The question is which of 9 crystals with the half-Heusler structure has an effective hole mass of 0.28 mₑ. A tolerance of 0.01 mₑ is allowed. Each candidate is calculated one at a time with PBEsol in Elk. The crystal structures were relaxed beforehand with r2SCAN.

The band gaps below are taken from earlier calculations, one per candidate.

```json
[
  {"candidate": "TaRuAs", "band gap (eV)": 0.4},
  {"candidate": "TaRuBi", "band gap (eV)": 0.4},
  {"candidate": "NbRuBi", "band gap (eV)": 0.4},
  {"candidate": "HfIrSb", "band gap (eV)": 0.9},
  {"candidate": "ScPdAs", "band gap (eV)": 0.5},
  {"candidate": "TiIrSb", "band gap (eV)": 0.8},
  {"candidate": "TiIrAs", "band gap (eV)": 0.7},
  {"candidate": "NbRuAs", "band gap (eV)": 0.3},
  {"candidate": "ZrIrSb", "band gap (eV)": 1.4}
]
```

For crystals with the half-Heusler structure, band gaps and effective hole masses mostly move in opposite directions in earlier results. So a larger band gap points to a smaller effective hole mass. The choice follows this rule.

1. NbRuBi is calculated first. Its effective hole mass is 0.66 mₑ.
2. Too high. The next candidate needs a larger band gap. We take HfIrSb, at 0.9 eV. The result is 0.28 mₑ.

This crystal fits. The search is complete after two runs.